Finding the biaxial strain in the (0001) plane that gives SrAlSiH (P3m1) a target density

We look for the biaxial strain in the (0001) plane that brings the density of SrAlSiH (P3m1) to 3.34 g/cm³, with a tolerance of 0.01 g/cm³. Each run uses PBEsol in Quantum ESPRESSO. Only the settings -2.25, -1.5, -0.75 and 0 % are available for runs.

You start at 0 % and obtain 3.26 g/cm³. The current value is too low. From physics we know that stretching a crystal usually lowers its density, so -0.75 % is the sensible next choice. It yields 3.28 g/cm³. The last step went the right way but not far enough, so the next run goes further, to -1.5 %. It gives 3.31 g/cm³. A straight line through the last two runs reaches the target at about -2.25 %. The nearest available setting is -2.25 %, which gives 3.34 g/cm³. The value is within the tolerance, and the search ends after four runs.